We search 16 crystals of space group P3m1 for a mean nearest-neighbour distance of 2.1306 Å, allowing a tolerance of 0.0300 Å. Each candidate is treated individually with VASP 6.6.1 at the optB88-vdW level. For every candidate, the mean atomic mass is available beforehand and is summarized in the table.

| candidate | mean atomic mass (u) |
|---|---|
| GeSeS | 61.2 |
| MoSnSeS3 | 65.0 |
| TiIn2Ag | 96.3 |
| SiGeSn | 73.1 |
| Ge3Sn | 84.1 |
| Si2GeSn | 61.9 |
| CuAgIrRu | 116.2 |
| HfTa2NbGa2Co6 | 93.9 |
| SiGe | 50.4 |
| CuAgRhIr | 116.6 |
| SiGe3 | 61.5 |
| TiGa2Ag | 73.8 |
| Al2InAsP2 | 50.9 |
| TiWC | 81.2 |
| SiC | 20.0 |
| AlSiPbH | 65.8 |

The choice of the next candidate is informed by earlier results for crystals of space group P3m1, in which the mean nearest-neighbour distance tends to be larger where the mean atomic mass is higher.

We begin with CuAgIrRu, for which the mean nearest-neighbour distance comes out as 2.6641 Å. The result being too high, the search proceeds to AlSiPbH, whose mean atomic mass of 65.8 u is lower. It returns 2.1068 Å. This crystal is therefore the one sought, and the search ends after two runs.